I want to find the pressure at which ZnO (zinc blende) has a change in volume per atom of -1.9 %, within 0.2 %. For this, I run PBEsol calculations in Quantum ESPRESSO 7.5. My calculations are restricted to the settings 3, 6, 9 and 12 GPa, so I cannot evaluate any value in between.

I begin with a run at 12 GPa and obtain -6.7 %.

Because the starting setting was already at the edge of the range and its result was too low, the search can only move in one direction. I take 6 GPa and obtain -3.7 %.

A straight line through the last two runs reaches the target at about 2.4 GPa. The nearest available setting is 3 GPa, which gives -1.9 %.

That meets the target of -1.9 % within the tolerance, and the search ends after three runs.